Finding the strain along [100] under uniaxial stress that gives BiI (C2/m) a desired volume per atom

We ask at which strain along [100] under uniaxial stress the volume per atom of BiI (C2/m) reaches 39.82 Å³, within 0.02 Å³, and answer this with PET-OMat-S+D3(BJ) calculations in UPET. Runs are available at 0, +1, +2 and +3 % and at no other settings.

At 0 %, the starting point, the result is 39.35 Å³. The value so far is too low. Since stretching a crystal usually gives it more volume, the next run moved to +2 %, which gave 39.66 Å³. A straight line through the last two runs reaches the target at about +3.0 %. The nearest available setting is +3 %, which gives 39.83 Å³. This is within the tolerance of the target value, so the search ends here after three runs.